## Ga2In6Te7S (Amm2): pressure required for a target lattice parameter c

Calculations with PBE in Quantum ESPRESSO 7.5 determine at which pressure the lattice parameter c of Ga2In6Te7S (Amm2) reaches 11.89 Å within 0.03 Å. Computations were restricted to 0, 1, 2 and 3 GPa.

At 0 GPa, the first run yields 12.11 Å. 2 GPa is chosen next because the value is too high and pressure usually shortens the lattice parameters. It gives 11.67 Å. A straight line through the last two runs reaches the target at about 1.0 GPa. The nearest available setting, 1 GPa, gives 11.88 Å. The target of 11.89 Å is thus met within tolerance, after three runs.